The task is to find, among 11 crystals that contain potassium, one with a longitudinal speed of sound of 6.00 km/s within 0.20 km/s. The longitudinal speed of sound is calculated with MACE-MPA-0+D3(BJ) in MACE 0.3.16, candidate by candidate.

For each candidate, the volume per atom from earlier calculations is listed below.

```
candidate	volume per atom (Å³)
KLaHf2O6 (P4/mmm)	13.8
KLaAu4O8 (I-4)	14.3
KNa5Sb2O8 (P2)	12.9
KSbS2 (R-3m)	25.8
K3Na3Sb2O8 (P2)	14.8
KYSi2O6 (I-42m)	9.4
KBiS2 (R-3m)	26.6
KNaTa2O6 (R3)	14.2
Rb2KNaS6 (Cm)	27.2
K3Ca2SbO6 (Fddd)	15.0
KScTi2O6 (P4/mmm)	11.3
```

Earlier results for crystals that contain potassium show that those with a larger volume per atom mostly have a lower longitudinal speed of sound. This guides the choice. Starting with KScTi2O6, we obtain a longitudinal speed of sound of 8.34 km/s. Since the value is too high, we pick K3Ca2SbO6, whose volume per atom is larger at 15.0 Å³. The result is 6.10 km/s. That matches the target of 6.00 km/s, so this crystal is the one sought. The search ends after two runs.